We look for the biaxial strain in the (0001) plane that gives Cd4TeS3 (P3m1) a volume per atom of 24.773 Å³, to within 0.050 Å³, using LDA in GPAW 26.7.0. We can run the calculations only at -3.6, -2.4, -1.2 and 0 %.

Starting point 0 %. Result: 25.788 Å³. The value so far is too high. Since stretching a crystal usually gives it more volume, the next run moves to -2.4 %, which gives 25.105 Å³.

We fit a straight line to the last two runs, which hits the target near -3.6 %. The run at -3.6 %, closest to that, gives 24.756 Å³. This is within the tolerance, so the search stops here.